At what biaxial strain in the (010) plane does the minimum direct gap of FeB2 (Pnma) come to 1.334 eV, within 0.005 eV? This is settled by calculations with VASP 6.6.1 using HSE06. The structures had been optimised beforehand with r2SCAN, a different method from that of the present calculations. Because runs can be performed only at -2, -1, 0, +1 and +2 %, the discussion that follows is confined to these settings.

The first run, at 0 %, gives 1.415 eV.

Being too high, the value calls for a second run to find the direction, and at -2 % this yields 1.336 eV. This lies within the tolerance, and the search ended there.